Search among crystals of space group Pc for a target formation energy

This search covers 11 crystals of space group Pc. The target is a formation energy of −0.427 eV/atom, within 0.090 eV/atom, calculated with PBE in VASP 6.6.1 for one candidate at a time.

From earlier calculations, the candidates have the following values of volume per atom.

| candidate | volume per atom (Å³) |
|---|---|
| Sc3InO6 | 11.890 |
| HfWO5 | 14.204 |
| Mg2SiGeN4 | 11.432 |
| Al3Ga3Sb2As4 | 25.803 |
| K2CdPbSbP | 36.096 |
| CsRbI8 | 51.986 |
| Ta2PN2Cl | 14.535 |
| TaNbAsN | 16.570 |
| ZrWSe4 | 22.718 |
| GaAgSeS | 23.853 |
| ZnCd2HgTe2Se2 | 31.370 |

The choice is guided by earlier results for crystals of space group Pc: in these, a larger volume per atom mostly accompanies a higher formation energy. The search begins with Al3Ga3Sb2As4. Its formation energy is calculated as −0.296 eV/atom. Since the result is too high, ZrWSe4 is chosen next for its smaller volume per atom of 22.718 Å³. The result is −0.552 eV/atom. A linear estimate places the target at a volume per atom of about 24.224 Å³. Among the remaining candidates, GaAgSeS is nearest with 23.853 Å³, and its result is −0.472 eV/atom. This lies within the tolerance of the target, and the crystal is the one looked for. The search ends after three runs.